# Screening crystals of two elements for a chosen effective electron mass

The question is which of 10 crystals of two elements has an effective electron mass of 0.65 mₑ. A tolerance of 0.02 mₑ is allowed. Each candidate is calculated one at a time with LDA in GPAW 26.7.0. Before these calculations, the structures had been relaxed with r2SCAN+D3(BJ).

Each candidate's minimum direct gap was calculated before. The values are listed here.

```
candidate  structure  minimum direct gap (eV)
PbF4          I4/mmm                    2.223
MgI2       CdI2 type                    3.448
SiBr4         P2_1/c                    3.903
AsI3             R-3                    2.106
SO2             Aea2                    3.168
Bi2S3           Pnnm                    0.449
GaTe            C2/m                    0.868
AlSe            C2/m                    1.933
TeBr            C2/m                    0.703
GaSe             R3m                    0.737
```

Among crystals of two elements, a larger minimum direct gap mostly goes with a larger effective electron mass. Earlier results show this. We use it to pick the next candidate.

GaSe is calculated first. Its effective electron mass is 0.10 mₑ. The value falls short of the target. We pick a larger minimum direct gap. AlSe has 1.933 eV and yields 0.42 mₑ. A linear estimate asks for a minimum direct gap of about 2.793 eV. Of the remaining crystals, SO2 is nearest, with 3.168 eV. This gives 2.52 mₑ. Draw a straight line through the last two points. It meets the target near a minimum direct gap of 2.068 eV. AsI3 is closest, at 2.106 eV, and yields 0.65 mₑ. This matches the target of 0.65 mₑ. The crystal sought is found after four runs.